Among 11 crystals that contain niobium, which one has a minimum direct gap of 2.7 eV, within 0.1 eV? We calculate the minimum direct gap one candidate at a time with PBE in VASP. The geometries used here come from an earlier relaxation with LDA.

To guide the choice, this is the mean atomic mass of every candidate, already known:

| candidate | mean atomic mass (u) |
|---|---|
| LaNbPb2O6 (Pmm2) | 74.2 |
| NaNbO3 (R3c) | 32.8 |
| NbAlPb2O6 (Pmm2) | 63.0 |
| ScNbPb2O6 (Pmm2) | 64.8 |
| Na2TaNbO6 (P4/mmm) | 41.6 |
| ScNbCo2Sb2 (R3m) | 83.2 |
| LaLuNb2O8 (C2) | 52.3 |
| LaYNb2O8 (C2) | 45.1 |
| NbBO4 (I4_1/amd) | 28.0 |
| TaNbO5 (Pmc2_1) | 50.6 |
| LiNbO3 (R3c) | 29.6 |

So, going by earlier results for crystals that contain niobium, a higher mean atomic mass mostly means a smaller minimum direct gap, and that is how the candidate is chosen.

1. The first candidate is LaYNb2O8, with a minimum direct gap of 3.8 eV.
2. We're above the target, so we pick ScNbPb2O6, whose mean atomic mass of 64.8 u is higher. That gives 2.3 eV.
3. A straight line through the last two results puts the target at a mean atomic mass of about 59.5 u. Among the candidates left, NbAlPb2O6 comes nearest with 63.0 u, and it gives 1.4 eV.
4. Contrary to the rule of thumb, NbAlPb2O6 ends up further from the target. Clearly more than the mean atomic mass matters, but the search continues. We're below the target, so we pick TaNbO5, whose mean atomic mass of 50.6 u is lower. That gives 2.8 eV.

So the search stops here, since this crystal is the one we were after, found after four runs.